**Finding the shear strain between [001] and [100] that gives Al2GaAsP2 (Imm2) a chosen mean nearest-neighbour distance**

Using PBE in CP2K, we search for the shear strain between [001] and [100] at which the mean nearest-neighbour distance of Al2GaAsP2 (Imm2) equals 2.392 Å, give or take 0.001 Å. Since calculations could be done at 0, +1.5, +3 and +4.5 % only, the question must be answered among these values.

The search opens with a run at 0 %, which gives 2.402 Å. Starting from the end of the range gave a value that was too high. That leaves settings on one side only. With +1.5 % the result is 2.401 Å. We are closer but not there yet. Going further, to +3 %, yields 2.397 Å. The linear estimate from the last two runs is about +4.9 %. The nearest setting we can use is +4.5 %, giving 2.391 Å. The result is therefore acceptable and no further runs are needed.